# Step by step: setting the volume per atom of SiO2 (C2) with the strain along [100] under uniaxial stress

Here we search for the strain along [100] under uniaxial stress that gives SiO2 (C2) a volume per atom of 17.304 Å³, to within 0.020 Å³. The calculations are done with PBE, using the unnamed plane-wave code. It helps to know from the start that runs are possible only at -2, -1, 0, +1 and +2 % and at no setting in between.

The search starts at 0 %, where the result is 17.472 Å³.

Let us use what we know from physics. The current value is too high, and stretching a crystal usually gives it more volume. That points us toward -1 %, and the calculation gives 17.365 Å³.

The last two runs define a straight line, and that line reaches the target near -1.6 %. The closest setting on offer is -2 %. It gives 17.254 Å³.

The search stops here with no match. A straight line between the results for -2 % and -1 % reaches 17.304 Å³ at about -1.5 %, but those two neighbouring settings are the nearest we can use, and neither result is within the tolerance. The closer one is -2 %, at 17.254 Å³.